## Searching crystals of three elements for a wanted mean nearest-neighbour distance

We have 11 crystals of three elements. We want one with a mean nearest-neighbour distance of 2.45 Å, give or take 0.03 Å. Each candidate is calculated in turn, using PBEsol in VASP 6.6.1. The mean atomic mass needs no new calculation. Here are the known values for all candidates.

```
candidate  structure  mean atomic mass (u)
B3P2N           P3m1                    18
Hf3GeO8        P-43m                    61
ZrTi3N4        Pm-3m                    36
FePdSn2       P6/mmm                   100
V2CdO6          C2/m                    34
Si3Ge4Pb       P-4m2                    73
HfSi4Ge5          Cm                    65
Ga2Cd4O7    P6_3/mmc                    54
La5PN4          C2/m                    78
LaLuO3        P2_1/m                    72
Al5GaP6        P-4m2                    33
```

For crystals of three elements, past results show a trend. When the mean atomic mass is higher, the mean nearest-neighbour distance is mostly larger as well. We let this guide the search.

First up: Ga2Cd4O7. We get a mean nearest-neighbour distance of 2.09 Å. To bring the value up, the next candidate has a higher mean atomic mass: La5PN4 (78 u). The result is 2.57 Å. Draw a straight line through the last two results. It puts the target at a mean atomic mass of about 72 u. Of the candidates left, LaLuO3 comes nearest, at 72 u. It gives 2.22 Å. A linear estimate gives a mean atomic mass of about 76 u. We choose Si3Ge4Pb, whose mean atomic mass of 73 u is the closest remaining. The calculation gives 2.45 Å. This is close enough. Si3Ge4Pb, with 2.45 Å, meets the target. We needed four runs.